Cd (hcp): finding the right pressure for a target lattice parameter a

Take Cd (hcp). Which pressure gives it a lattice parameter a of 2.976 Å, to within 0.002 Å? We'll find out by running LDA in CP2K. The choices are 0, 1, 2, 3 and 4 GPa. Those are the only settings we can run.

The first run is at 3 GPa, and it gives 2.954 Å.
The last value was too low. We know pressure usually shortens the lattice parameters. That tells us the side to search. 2 GPa is next, and it gives 2.965 Å.
The straight line through the last two results reaches the target near 1.0 GPa. So next is 1 GPa, the closest we have. That gives 2.976 Å.
That is inside the tolerance. We end the search after three runs.